Calculations with LAK in VASP are used, one candidate at a time, to find which of 10 crystals of space group P-6m2 that contain nitrogen has a band gap of 1.639 eV to within 0.100 eV. Prior to the calculations reported here, each structure was relaxed with r2SCAN+rVV10. The mean atomic mass is already known for every candidate and is listed below.

| candidate | mean atomic mass (u) |
|---|---|
| ZnSiN2 | 30.4 |
| AlBN2 | 16.5 |
| InBN2 | 38.4 |
| ZnSnN2 | 53.0 |
| GaBN2 | 27.1 |
| ZnGeN2 | 41.5 |
| B3PN2 | 15.2 |
| GaN | 41.9 |
| B3SbN2 | 30.4 |
| BN | 12.4 |

Among crystals of space group P-6m2 that contain nitrogen, a higher mean atomic mass has mostly gone with a smaller band gap in earlier results, and the choice of candidates follows this.

First, AlBN2 is calculated, giving a band gap of 3.015 eV. Too high a result points to a higher mean atomic mass, and GaBN2, at 27.1 u, is calculated next, yielding 1.601 eV. This crystal is therefore the one that was sought.